For Pt5Rh3 (I4/mmm), the biaxial strain in the (001) plane is sought at which the density equals 18.536 g/cm³, with a tolerance of 0.010 g/cm³. The values are obtained from calculations with PBEsol in VASP 6.6.1. For this purpose, computations are limited to the values -0.5, 0, +0.5 and +1 %.

The search begins at 0 %, where the result is 18.459 g/cm³.

The result so far is too low. The relation that stretching a crystal usually lowers its density determines the side on which the search continues, and the calculation at -0.5 % yields 18.537 g/cm³.

This agrees with the target within the tolerance, so no further calculation is required.

Interpolating between the calculated points, the target of exactly 18.536 g/cm³ would be reached at approximately -0.494 %.